### TiRuO4 (P-42_1m): finding the right biaxial strain in the (100) plane for a target in-plane stress

We want the in-plane stress of TiRuO4 (P-42_1m) at 1.93 GPa, within 0.20 GPa, and need the biaxial strain in the (100) plane that gets us there. Method: LDA, program: SIESTA. The available settings are limited to -1, -0.5, +0.5 and +1 %, and the answer must be sought among these.

Starting point +0.5 %, result 0.89 GPa.

+1 % is the next setting to try, since the current value is too low and more stretching needs more tensile stress. It comes out at 1.93 GPa.

Close enough to 1.93 GPa, so we're done.